Finding a target mean nearest-neighbour distance among crystals that contain aluminium

This section records a search among 9 crystals that contain aluminium for one with a mean nearest-neighbour distance of 2.535 Å, within 0.030 Å. Each candidate was calculated in turn with SevenNet-l3i5 in SevenNet.

The table below gives the known mean atomic mass of every candidate.

| candidate | structure | mean atomic mass (u) |
|---|---|---|
| AlInCu2O4 | C2/m | 41.6 |
| Al2CoRu | P4/mmm | 53.5 |
| AlGa3Ag4Te8 | C2 | 105.5 |
| Nb3AlPtW3 | R3 | 131.5 |
| Y6AlGaC2 | Fm-3m | 65.4 |
| ScAlO3 | Imma | 24.0 |
| Al2PN | P3m1 | 24.7 |
| AlGaB2P4 | Pmm2 | 30.3 |
| AlInCdO4 | Imma | 45.5 |

I relied on a trend seen in earlier results for crystals that contain aluminium: where the mean atomic mass is higher, the mean nearest-neighbour distance is mostly larger as well. A first run for AlInCu2O4 gives 1.909 Å. Too low, so I looked for a higher mean atomic mass and took AlGa3Ag4Te8 (105.5 u). The result is 2.704 Å. The result lies above the target, so the next candidate was Y6AlGaC2, with a lower mean atomic mass of 65.4 u. Its result is 2.643 Å. Too high, so I looked for a lower mean atomic mass and took Al2CoRu (53.5 u). The result is 2.532 Å. The candidate Al2CoRu gives 2.532 Å and meets the target of 2.535 Å, after four runs.